Question: at what thickness of a film with (110) faces does the electron affinity of GaP (zinc blende) reach 3.81 eV, within 0.02 eV? I answered this with PBEsol calculations in Quantum ESPRESSO 7.5. The setting can only take the values 3.9, 7.7, 11.6 and 15.4 Å.

The initial calculation at 7.7 Å gives 4.24 eV. Above the target, and one run cannot tell which way to move. At 15.4 Å: 4.30 eV.

That step went the wrong way, so next is 3.9 Å, on the other side: 3.81 eV. The target was 3.81 eV, and this result is within the tolerance, which ends the search.